The aim is to identify, among 11 crystals of three elements, a crystal whose band gap is 7.6 eV within 0.2 eV. Candidates are calculated sequentially with PBE0@PBE, using GPAW 26.7.0. Geometries were taken from a prior relaxation with PBEsol.

For each candidate, the mean atomic mass is known in advance. The values are as follows.

```json
[
  {"candidate": "CdPtF6 (R-3)", "mean atomic mass (u)": 52.68},
  {"candidate": "Be4Te3Se (P-43m)", "mean atomic mass (u)": 62.23},
  {"candidate": "Al2GaSb3 (Imm2)", "mean atomic mass (u)": 81.49},
  {"candidate": "Si2GeO6 (C2)", "mean atomic mass (u)": 24.98},
  {"candidate": "ZnSiO3 (R32)", "mean atomic mass (u)": 28.29},
  {"candidate": "Cs3AlF6 (Fm-3m)", "mean atomic mass (u)": 53.97},
  {"candidate": "YTaO4 (I-4m2)", "mean atomic mass (u)": 55.64},
  {"candidate": "ZrSiO4 (I4_1/amd)", "mean atomic mass (u)": 30.55},
  {"candidate": "Pb3P2O8 (R-3m)", "mean atomic mass (u)": 62.43},
  {"candidate": "PtSnS4 (Imma)", "mean atomic mass (u)": 73.67},
  {"candidate": "GaAlN2 (Cm)", "mean atomic mass (u)": 31.18}
]
```

Within crystals of three elements, earlier results associate a higher mean atomic mass mostly with a smaller band gap, which guides the choice.

ZnSiO3 is calculated first. Its band gap is 6.0 eV.

As the result lies below the target, Si2GeO6 is chosen next for its lower mean atomic mass of 24.98 u. It yields 7.5 eV.

With this result the target of 7.6 eV is met within the tolerance, and the search among the crystals ends here.